The entropy at 298 K of YS (rock salt) is to be brought to 42.72 J/(K·mol of atoms), within 0.70 J/(K·mol of atoms), by adjusting the share of Y replaced by Pb. Each setting is calculated with PBEsol using Quantum ESPRESSO 7.5. Calculations are available only at the following settings: 0, 25, 50, 75 and 100 %.

At 25 %, the first run yields 34.97 J/(K·mol of atoms).

That falls short of the target, but one point alone does not indicate which way to go. A second run at 0 % gives 29.60 J/(K·mol of atoms).

A linear estimate from the last two runs puts the target at about 61 %. The closest setting available is 50 %, and it gives 39.31 J/(K·mol of atoms).

A linear estimate based on the last two runs gives about 68 %. Taking the nearest available setting, 75 %, the result is 42.95 J/(K·mol of atoms).

The result agrees with the target of 42.72 J/(K·mol of atoms) within the tolerance, so the search stops here.